A screen of crystals that contain silver by formation energy

We looked among 12 crystals that contain silver for one whose formation energy came to −2.6323 eV/atom, within 0.1000 eV/atom, calculating one candidate after another with PBEsol in CP2K. The table below shows the mean nearest-neighbour distance for every candidate, taken from earlier calculations.

```
candidate	structure	mean nearest-neighbour distance (Å)
NbCoAgRh	Pmmm	2.670
CdAgO2	R-3m	2.328
CaAgGe	P-62m	2.844
BaNbAg2Sb4	P4mm	2.958
HfAg3C	Pm-3m	2.331
Cr3Ag2TeSe4S2	P3	2.416
GaAgTe2	I-42d	2.685
TaAgO3	R-3c	2.065
LaTiAgO4	I4mm	2.055
YAgTeO	P3m1	2.375
GaAg	CsCl type	2.805
Co2AgPd	P-6m2	2.607
```

The choice of candidates drew on a pattern seen earlier in crystals that contain silver: where the mean nearest-neighbour distance was larger, the formation energy was mostly higher as well.

First came NbCoAgRh, and its formation energy turned out to be −0.0201 eV/atom. Since the value was above the target, LaTiAgO4 was tried next, with a smaller mean nearest-neighbour distance of 2.055 Å. The result was −2.5826 eV/atom. With that result, the search had found its crystal after two runs.